### Finding the pressure at which TiPbSO2 (P4mm) reaches a given lattice parameter c

Calculations with PBE in VASP are used to find a pressure for TiPbSO2 (P4mm). At that setting, the lattice parameter c should equal 4.785 Å within 0.050 Å. The choice of setting is limited. A run can be made at 0, 5, 10 and 20 GPa only.

The search starts at 5 GPa, which gives 5.576 Å.

The current value is too high. We recall that pressure usually shortens the lattice parameters. This points to 10 GPa as the next setting, and the calculation gives 5.215 Å.

A straight line through the two latest results suggests about 16.0 GPa. Since 20 GPa is the nearest setting, we run there. It gives 4.783 Å.

The target of 4.785 Å is thus met. The search required three runs.